### Finding a crystal with a chosen band gap among crystals that contain lead

Among 10 crystals that contain lead, the aim is to find one whose band gap is 1.455 eV, within 0.100 eV. Each candidate is calculated in turn with r2SCAN+rVV10 using the unnamed plane-wave code. The mean atomic mass of each candidate is already known and is listed below:

```
candidate	structure	mean atomic mass (u)
SnPbBr4	P4/nmm	108
CaTi2PbO6	P4/mmm	44
BaTi2PbO6	I4mm	54
NiCu2Pb	Heusler	98
CaZr2PbO6	Pmm2	53
BaHf2PbO6	Imm2	80
MgPbSeS	R3m	86
SrHf2PbO6	Imm2	75
K2SnPbI6	P4/mmm	117
PbAs2Te2O2	R-3m	92
```

The choice is guided by a trend seen in earlier results for crystals that contain lead: those with a higher mean atomic mass mostly show a smaller band gap.

First, K2SnPbI6 is calculated. Its band gap is 0.767 eV. Since the value is too low, the search turns to a lower mean atomic mass, choosing SnPbBr4 (108 u). It gives 1.432 eV. Since the value is within the tolerance, this crystal is the answer, and no further crystals need to be checked.